**Search over strain along [010] under uniaxial stress for a chosen volume per atom of Si2SnO6 (C222)**

For Si2SnO6 (C222), the strain along [010] under uniaxial stress giving a volume per atom of 16.37 Å³, to within 0.01 Å³, was sought through a series of calculations with PBEsol in VASP 6.6.1. Calculations could be carried out only at 0, +1, +2 and +3 %.

The first run, at 0 %, gave 16.26 Å³.
The result up to this point was too low. Because stretching a crystal usually gives it more volume, the setting was changed to +2 %. This gave 16.37 Å³.
The target of 16.37 Å³ was thereby met within the tolerance, and the search ended after two runs.